# Selecting from crystals that contain copper by density

Target: density of 8.777 g/cm³ ± 0.200 g/cm³ among 15 crystals that contain copper. Candidates are calculated one by one with PET-OMAD-S in UPET 0.3.1.

Known mean atomic mass of each candidate:

| candidate | mean atomic mass (u) |
|---|---|
| Cd4CuPt (P4/mmm) | 118 |
| CdCu2SnSe4 (I-42m) | 84 |
| SrCaCu4Si4 (Cmmm) | 49 |
| CdCu (P4mm) | 88 |
| Cu2AgSn (P3m1) | 88 |
| Cu5AgSn2 (Pmm2) | 83 |
| Cu3AsP (P-6m2) | 59 |
| In2CuAgS4 (I-4) | 66 |
| CuAu (CsCl type) | 130 |
| AlCu3 (Pmmn) | 54 |
| InCu (CsCl type) | 89 |
| TiCu6Mo (Pmm2) | 66 |
| Ti4Al3Cu (I4/mmm) | 42 |
| Al2Cu (I4/mmm) | 39 |
| AlCu (C2/m) | 45 |

In earlier results for crystals that contain copper, mean atomic mass and density mostly rise together: a higher mean atomic mass goes with a higher density. The next candidate is chosen on that basis.

Cd4CuPt is calculated first and gives 9.602 g/cm³. Above target. Next is InCu, with a lower mean atomic mass of 89 u: 8.892 g/cm³. That is within the tolerance around the target of 8.777 g/cm³, so this crystal is the answer. The search took two runs.